This section describes a search for the biaxial strain in the (100) plane at which the calculated minimum optical phonon frequency of SiGe (Pmma) equals 90 cm⁻¹ within 1 cm⁻¹. All runs used PBE as implemented in GPAW 26.7.0. Runs are available at -2.4, -1.2, 0, +1.2 and +2.4 % and at no other settings.

A calculation at 0 % gives a value of 99 cm⁻¹. As the result lies above the target and one point alone does not show which way to proceed, we tried +1.2 % next, obtaining 101 cm⁻¹.

The last step went in the wrong direction, so the next run was made on the other side, at -2.4 %. It gives 91 cm⁻¹. This lies within the tolerance, and the search ends here.